This example shows how to search for the share of Si replaced by Ge that brings the lattice parameter c of Si2SnC3 (P3m1) to 8.04 Å, within 0.01 Å. Each run is a SevenNet-0 calculation in SevenNet. You cannot pick any setting you like, though. A run can be carried out at 0, 16.7, 50, 83.3 and 100 % only.

Our first calculation is at 100 %. The result is 8.25 Å.
Our first run sat at one end of the range of settings, and the value it gave was too high. The only way forward is towards the other end, so we try 50 % next and obtain 8.14 Å.
Using a linear estimate based on the last two runs, the target should lie at about 5 %. We try 0 %, the nearest available setting, which gives 8.04 Å.
The result is close enough to the target value of 8.04 Å, so no further runs are needed.